## Finding the strain along [010] under uniaxial stress that gives MgSiO3 (Cmcm) the wanted minimum optical phonon frequency

The goal is a minimum optical phonon frequency of 196 cm⁻¹ for MgSiO3 (Cmcm), with a tolerance of 2 cm⁻¹, and the setting we vary is the strain along [010] under uniaxial stress. Each run is a PBEsol calculation in the unnamed code. We can only run the calculation at a fixed set of settings, namely -1, 0, +1 and +2 %.

The first run, at +2 %, gives 190 cm⁻¹.

So the opening run was at the edge of the range, and it gave too low a value. There is no room to go further out, which means every remaining candidate is on one side. We take +1 % next and get 199 cm⁻¹.

The search stops with no setting found. The two neighbours +1 % and +2 % bracket the target, 196 cm⁻¹, but both results are outside the tolerance. We report +1 % as the closest, at 199 cm⁻¹, and note that a straight line between the two results reaches the target at about +1.3 %.